**Using biaxial strain in the (001) plane to steer GaCuSe2 (I-42d) toward a chosen mean nearest-neighbour distance**

The aim is to find the biaxial strain in the (001) plane at which GaCuSe2 (I-42d) has a mean nearest-neighbour distance of 2.420 Å, to within 0.001 Å. The runs use PBEsol in CP2K. Only the settings -1.6, -0.8, 0, +0.8 and +1.6 % are available, so the search is limited to these values.

First setting: 0 %. Result: 2.415 Å.

Because stretching a crystal usually moves its atoms apart and the current value is too low, the next setting to try is +0.8 %. This yields 2.421 Å. That result is close enough to the target of 2.420 Å, and we stop after two runs.